This section determines the share of F replaced by Cl that gives Cs2PtF6 (Fm-3m) a band gap of 2.596 eV, within 0.050 eV, from r2SCAN+SOC calculations in the unnamed code. The available settings are limited to 0, 16.7, 50, 83.3 and 100 %.

At 100 %, the first calculation yields 2.119 eV.

The result at the extreme setting lies below the target, which leaves settings on a single side. Of these, 50 % is the next to run, and it returns 2.174 eV.

The direction is right but the step too small, so the next run uses 16.7 % and gives 2.631 eV.

This value is within the tolerance, which ends the search.